Using AM05 in VASP, we search for the biaxial strain in the (111) plane at which the mean nearest-neighbour distance of ZrN (rock salt) equals 2.262 Å within 0.001 Å. At present, runs can be done only at -2.4, -1.6, -0.8 and 0 %.

Starting at 0 % gives 2.275 Å.

So far the result is too high, and stretching a crystal usually moves its atoms apart. The search therefore moves to -1.6 %, giving 2.262 Å. The target, 2.262 Å, is met within tolerance. Search complete.